### Choosing the volume per atom for a target pressure in Cu (fcc)

The task is to find the volume per atom at which the pressure of Cu (fcc) reaches -10 GPa, within 1 GPa. We answer this with SVWN5 calculations in VASP. Runs can only be done at the following settings: 11.102, 11.575, 12.047, 12.283 and 12.519 Å³.

At 12.519 Å³, our first calculation gives -18 GPa. It helps to remember that a smaller volume means a higher pressure. Our value is too low, so 12.283 Å³ is the next setting on the right side, and it gives -16 GPa. The linear estimate from the last two runs is about 11.57 Å³. At 11.575 Å³, the nearest available setting, we get -10 GPa. That falls within the tolerance, so the search is finished.